Here we search 9 films that contain aluminium for an electron affinity of 2.941 eV, to within 0.070 eV. Each candidate is calculated in turn with HSE06@PBE, using GPAW. Structure relaxation was done separately, with PBEsol, ahead of the calculations reported here. For every candidate, earlier calculations provide the band gap, listed below.

```
candidate        crystal structure    film  band gap (eV)
AlGa2As3(010)                   Cm   6.0 Å            0.8
GaAlAs2(11-20)                 R3m   8.0 Å            1.7
YAlO3(11-20)                  P3m1   6.6 Å            5.2
AlInP2(11-20)                 P3m1  10.0 Å            2.1
AlIn5N6(10-10)                P31m  15.6 Å            1.4
AlIn2N3(010)                  Imm2   5.1 Å            1.2
AlGa2AsP2(100)               I-4m2   7.8 Å            1.8
AlGa2In2P5(010)                 Cm   4.0 Å            2.6
AlIn3P4(11-20)                P3m1  10.2 Å            2.2
```

Earlier results for films that contain aluminium show that those with a larger band gap mostly have a smaller electron affinity, which helps guide the choice. Candidate one is GaAlAs2(11-20), and it gives 3.855 eV. The result is above the target. Moving to a larger band gap, we try AlGa2In2P5(010) (2.6 eV), which gives 3.399 eV. That is too high, so a crystal with a larger band gap is next: YAlO3(11-20), whose band gap is 5.2 eV. It gives 1.296 eV. Result: no crystal found. The expected band gap is somewhere between 2.6 eV and 5.2 eV, going by the data so far and the rule used to pick candidates. No untried candidate lies in that interval. For reference, the closest value came from AlGa2In2P5(010): 3.399 eV.